Calculations with PBE in VASP 6.6.1 are used to find, among 9 crystals of space group P3m1 that contain carbon, one with a maximum zone-centre phonon frequency without LO shift of 873.20 cm⁻¹ within 10.00 cm⁻¹. Each calculation treats a single candidate. The volume per atom of each candidate is known from earlier calculations and is listed in the following table.

```
candidate  volume per atom (Å³)
Si3SnC4                   11.89
Si7SnC8                   11.18
HfSi7C8                   11.16
HfWC                      14.15
HfMoC                     14.19
TaSi3C4                   11.46
CdSiCS                    15.96
ZrWC                      14.50
TiWC                      12.64
```

In earlier results for crystals of space group P3m1 that contain carbon, the volume per atom and the maximum zone-centre phonon frequency without LO shift mostly move in opposite directions, a larger volume per atom corresponding to a lower maximum zone-centre phonon frequency without LO shift. This trend directs the search.

The search begins with Si7SnC8. Its maximum zone-centre phonon frequency without LO shift is 926.13 cm⁻¹. Since the value is too high, the search moves to a larger volume per atom and takes Si3SnC4 (11.89 Å³), which yields 877.15 cm⁻¹. The crystal sought has thereby been found, after two runs in total.